For ZrTi3Si4 (Cc), the biaxial strain in the (001) plane was sought at which the mean nearest-neighbour distance equalled 2.509 Å to within 0.001 Å. All runs used PBE in Quantum ESPRESSO. The calculations could be set up at -0.75, 0, +0.75 and +1.5 % and at no other settings.

The starting point was 0 %. The result was 2.502 Å. The last result was too low. The next setting, +0.75 %, was chosen on the side indicated by the fact that stretching a crystal usually moves its atoms apart. It gave 2.510 Å.

This satisfied the target value, 2.509 Å, within the tolerance. The search was stopped after two runs. The runs, interpolated, gave about +0.656 % as the setting for exactly 2.509 Å.